The task is to find the share of Ga replaced by Al at which Ga4In2As3P3 (Cm) has a band gap of 1.2 eV, within 0.1 eV. I use LDA in SIESTA 5.4.2 for the calculations. For the structures themselves I relied on a prior relaxation with r2SCAN. You can choose among 12.5, 62.5, 75 and 100 %, since these are the settings at which runs can be done.

At 62.5 %, the first result is 0.6 eV. Since the result is too low and one run shows no direction, I add a run at 100 %. It gives 1.2 eV. That is within the tolerance, which ends the search.